### Rb3Na2Br5 (I4/mmm): adjusting biaxial strain in the (001) plane to obtain a required minimum direct gap

The minimum direct gap of Rb3Na2Br5 (I4/mmm) is to be brought to 3.663 eV, within 0.006 eV, by adjusting the biaxial strain in the (001) plane. All runs use PBE+rVV10L in VASP. The geometries were not optimised in these runs but taken from relaxations performed with PBE. Calculations are available only at the following settings: 0, +1.5, +3 and +4.5 %.

The first run, at +4.5 %, gives 3.551 eV. An extreme setting was used for the first run, and the resulting value fell short of the target. The remaining settings all lie on one side of it. Of these, +1.5 % came next and gave 3.644 eV. The direction was correct, though the step was too small. At 0 %, further on, the value is 3.674 eV. The search ends without a suitable setting. Settings 0 % and +1.5 % are adjacent and bracket the target of 3.663 eV, but both results fall outside the tolerance. Of the two, 0 % comes closest, at 3.674 eV. A straight line between them would meet the target near +0.6 %.